A target maximum zone-centre phonon frequency without LO shift among crystals of space group Cm that contain selenium

One at a time, 10 crystals of space group Cm that contain selenium are calculated with MACE-MPA-0+D3(BJ) in MACE 0.3.16 until one has a maximum zone-centre phonon frequency without LO shift of 191.25 cm⁻¹, within 9.00 cm⁻¹. Each candidate's mean atomic mass is known beforehand. The values are as follows.

```
candidate    mean atomic mass (u)
ZrHf3Se2S6                   81.4
In8Se7S                      94.0
BiSb3Te4Se2                 124.3
Y2Bi2Te3Se3                 121.5
LiAsSe2                      60.0
W2MoSe2S4                    83.3
GeSnBi4Se8                  118.5
Al8Se7S                      50.0
Ga8Se7S                      71.4
Sn3Se5S                      87.0
```

For crystals of space group Cm that contain selenium, earlier results link a higher mean atomic mass with a lower maximum zone-centre phonon frequency without LO shift in most cases. That trend steers the choice of candidate. First candidate: Sn3Se5S. It gives 275.35 cm⁻¹. That is too high, so next comes a crystal with a higher mean atomic mass: GeSnBi4Se8, at 118.5 u. It gives 196.78 cm⁻¹. This is the crystal in question, and the search ends.